### Finding a desired density among crystals that contain tungsten

This search covers 8 crystals that contain tungsten. We seek a density of 4.4 g/cm³ within 0.4 g/cm³. Each candidate is calculated in turn with PBE in CP2K.

For each candidate, the known mean atomic mass is given below.

| candidate | mean atomic mass (u) |
|---|---|
| TiAlWC (R3m) | 67.7 |
| TiW2 (Cmmm) | 138.5 |
| Hf3WSi5Ge3 (P2) | 89.8 |
| AlW (WC type) | 105.4 |
| VWO5 (I4mm) | 45.0 |
| TaW (Cmmm) | 182.4 |
| Cs2ZrWCl6 (P-3m1) | 75.4 |
| W2MoO9 (Cmmm) | 50.6 |

Earlier results for crystals that contain tungsten show that a higher mean atomic mass mostly goes with a higher density. This guides the choice.

For AlW, the first candidate, the density is 11.2 g/cm³. Too high, so a crystal with a lower mean atomic mass is tried: VWO5, at 45.0 u, which gives 4.5 g/cm³. This is the crystal sought. In total, two runs were made.